Goal for MgSnO2 (Imma): find the biaxial strain in the (001) plane at which its density reaches 4.246 g/cm³, within 0.006 g/cm³. We calculate this with rev-vdW-DF2 in VASP 6.6.1. The available settings are limited to 0, +1, +2 and +3 %, and the answer must be sought among these.

The first run, at +3 %, gives 4.197 g/cm³. +1 % is the next setting to try, since the current value is too low and stretching a crystal usually lowers its density. It comes out at 4.262 g/cm³.

Since +1 % and +3 % bracket the target, +2 % is next. Result: 4.232 g/cm³. The target of 4.246 g/cm³ falls between the results for +1 % and +2 %, two neighbouring settings, but neither is within the tolerance. The closest is +2 %, at 4.232 g/cm³. A straight line between the two results reaches 4.246 g/cm³ at about +1.5 %.